It is to be determined at which share of Mg replaced by Cd the lattice parameter a of MgTe (R3m) reaches 8.0039 Å, within 0.0090 Å. This is answered by calculations with MACE-MPA-0 in MACE 0.3.16. No setting other than 0, 16.7, 66.7, 83.3 and 100 % can be used in a run.

Starting at 0 %, the first result is 7.9634 Å.

The first run was made at the extreme setting of the range, and the value obtained there was too low. Only settings on one side remain, so 16.7 % is run next. It gives 8.0073 Å.

The target is thereby met within the tolerance, so no further runs are made.